Calculations with PET-OMat-S, performed in UPET 0.3.1, are used to find the pressure that brings the lattice parameter b of ZrSiC2 (Cm) to 3.2110 Å within 0.0020 Å. The settings accessible to the calculations are restricted to 0, 1.5, 3 and 6 GPa.

The initial run is performed at 0 GPa and gives 3.2480 Å.
It is known that pressure usually shortens the lattice parameters. With the value so far too high, 1.5 GPa was therefore calculated next, giving 3.2382 Å.
The last two runs define a straight line that meets the target near 5.7 GPa. The closest setting that can be used is 6 GPa, which gives 3.2104 Å.
Since the deviation from 3.2110 Å is within the tolerance, this setting was accepted and the search was terminated after three runs.